For Pd (fcc), the thickness of a film with (111) faces is varied until the density of states near the Fermi level reaches 2.435 states/eV per atom within 0.010 states/eV per atom. Each run is an optB88-vdW calculation in CP2K 2026.2. The data set covers 4.5, 8.9, 13.4 and 17.9 Å and no intermediate settings.

At 4.5 Å, the starting run gives 2.576 states/eV per atom.
With the first run at an extreme setting and a result above the target, there is no room to go further out. The search continues with 8.9 Å and obtains 2.515 states/eV per atom.
Still short of the target, though in the right direction. Going on to 13.4 Å gives 2.432 states/eV per atom.
The run at 13.4 Å meets the target with 2.432 states/eV per atom. In total, three runs were needed.